Our task is to find the pressure that brings the lattice parameter a of V3GeN (Cmcm) to 3.020 Å, within 0.002 Å. Each trial is a calculation with PET-MAD-S 1.6, run in UPET 0.3.1. Only a fixed set of settings can be run: 0, 2.5, 5, 7.5 and 10 GPa.

A first calculation at 10 GPa gives 2.986 Å. Here the result is too low. Since pressure usually shortens the lattice parameters, we can tell where to look rather than guess. The next run uses 5 GPa, and it yields 3.009 Å. Following the straight line through the last two runs leads to about 2.6 GPa. So the next run is at 2.5 GPa, which yields 3.020 Å. That value is near enough to the target, so we stop after three runs.

The runs described so far are gathered below. Each row is one run, listed in the order in which it was made.

```
pressure (GPa)  a (Å)
10              2.986
5               3.009
2.5             3.020
```